## Finding the pressure that gives Al12CuAgIr2 (P3m1) the volume per atom we want

At what pressure does the volume per atom of Al12CuAgIr2 (P3m1) reach 14.7 Å³, to within 0.1 Å³? In this example we answer that question with PET-MAD-S 1.6 calculations in UPET. We are limited to a fixed set of settings here, namely 0, 5, 10, 15 and 20 GPa, so no other values can be chosen.

Our first calculation is at 0 GPa. The result is 15.8 Å³.

With the value currently too high, we can use the fact that pressure lowers the volume per atom. This points us to 10 GPa, which gives 14.7 Å³. This is within the tolerance, so the search ends here.